The question for Cu4Ag3 (I4/mmm) is at which biaxial strain in the (001) plane its volume per atom reaches 13.595 Å³, within 0.005 Å³. We answer it with PBEsol calculations in VASP. The choice is restricted to the settings we can actually run, which are -3, -2, -1 and 0 %.

At 0 %, the first result is 13.639 Å³. So far the result is too high. We know that stretching a crystal usually gives it more volume, so that points to -1 % as the next setting. It gives 13.614 Å³.

A linear estimate from the last two points puts the target near -1.8 %, so we run the closest setting, -2 %, and get 13.595 Å³. That result is within the tolerance, which wraps up the search after three runs.

The runs described above are gathered in the following table, listed in the order they were run.

```
strain (%)	volume per atom (Å³)
0	13.639
-1	13.614
-2	13.595
```